Among 10 films that contain gallium, I looked for one with a minimum direct gap of 0.9 eV, within 0.1 eV. I calculated the minimum direct gap with PBE in VASP, one candidate at a time.

Each candidate's mean nearest-neighbour distance is known from earlier calculations and is given in the following table.

| candidate | crystal structure | film | mean nearest-neighbour distance (Å) |
|---|---|---|---|
| Al2GaSb3(11-20) | P3m1 | 4.4 Å | 2.6438 |
| Ga3In2P5(100) | Imm2 | 8.0 Å | 2.4004 |
| GaAlSb2(11-20) | P3m1 | 8.8 Å | 2.6683 |
| GaIn2Sb3(010) | Imm2 | 13.8 Å | 2.7633 |
| AlGaInAs3(010) | – | 10 Å, As at the surface | 2.5107 |
| Al2GaAs3(100) | – | 8 Å, As at the surface | 2.4628 |
| AlGa4P5(100) | I-4 | 17.4 Å | 2.3796 |
| Ga3BiAs2(100) | I-4m2 | 4.2 Å | 2.4878 |
| GaCuSeS(010) | Cc | 3.9 Å | 2.2651 |
| Ga3SbP2(010) | Imm2 | 18.2 Å | 2.4273 |

Among films that contain gallium, the earlier calculations mostly pair a larger mean nearest-neighbour distance with a smaller minimum direct gap. I applied this rule only to films that contain gallium when choosing the next candidate.

For the first candidate, GaCuSeS(010), I obtained 2.0 eV. The value lies above the target, so I went on to AlGaInAs3(010), whose mean nearest-neighbour distance is larger (2.5107 Å). It gave 0.9 eV. That matches the target of 0.9 eV within the tolerance, which makes this crystal the one sought. The search took two runs.